Finding the thickness of a film with (001) faces that gives SiO2 (rutile) a chosen electron affinity

For SiO2 (rutile), the electron affinity depends on the thickness of a film with (001) faces. The search seeks an electron affinity of 3.57 eV, within 0.01 eV. The calculations use the unnamed code with r2SCAN. The possible settings are 4, 8.1, 12.1 and 16.2 Å. Values between them were not calculated.

A first calculation at 4 Å yields 4.41 eV. A result that is too high at an extreme setting leaves settings on one side only. The search therefore continued with 8.1 Å. This run gave 3.66 eV. The last run came closer without reaching the target. The search continues to 16.2 Å. This yields 3.54 eV. The results at 8.1 Å and 16.2 Å lie on either side of the target. So 12.1 Å is tried next. It gives 3.57 eV. The value is within the tolerance of the target, so the search stopped.

A full list of the runs follows. The table keeps the order in which they were made.

\begin{tabular}{lr}
\hline
thickness (Å) & electron affinity (eV) \\
\hline
4 & 4.41 \\
8.1 & 3.66 \\
16.2 & 3.54 \\
12.1 & 3.57 \\
\hline
\end{tabular}